Using PBEsol in VASP 6.6.1, we search for the thickness of a film with (11-20) faces at which the ionisation energy of AlInAsP (R3m) equals 5.139 eV, give or take 0.030 eV. Since calculations could be done at 4.1, 8.1, 12.2 and 16.3 Å only, the question must be answered among these values.

Starting at 4.1 Å, we find 5.575 eV.

The first run used a setting at the end of the available range, and its result was too high. Only settings on one side therefore remain, and the next to try is 8.1 Å, which gives 5.342 eV.

We are closer but not there yet. Going further, to 12.2 Å, yields 5.154 eV.

The result is therefore acceptable and no further runs are needed.